We sought the shear strain between [110] and [001] at which the mean nearest-neighbour distance of LuB2C2 (P4/mbm) reaches 1.7200 Å, within 0.0005 Å, using PBEsol calculations in GPAW. Runs are available at 0, +1.5, +3 and +4.5 % and at no other settings.

We began at 0 %, which yields 1.7309 Å. Since the first run was made at an extreme setting and the value obtained was too high, the remaining settings all lie on one side. Of these, +1.5 % is the next, and it gives 1.7273 Å.

A linear estimate based on the last two points places the target near +4.5 %. We therefore ran at +4.5 %, the closest setting available, and obtained 1.7202 Å. With the target of 1.7200 Å now matched within the tolerance, the search ends after three runs.

A full record of the runs, in the order in which they were made, is given below.

```
strain (%)  mean nearest-neighbour distance (Å)
0                                        1.7309
1.5                                      1.7273
4.5                                      1.7202
```